The question considered here is the biaxial strain in the (111) plane at which Ti3AlN (Pm-3m) attains an in-plane stress of 6.887 GPa, with a tolerance of 0.700 GPa. Calculations with r2SCAN, carried out in GPAW, are used to answer it. Calculations are available only at -3, -1.5, +1.5 and +3 %.

The first run, at +1.5 %, gives 2.878 GPa.

Because more stretching needs more tensile stress, a value that is too low points to +3 % as the next setting. This run gives 6.677 GPa.

With this result inside the tolerance, the search is complete after two runs.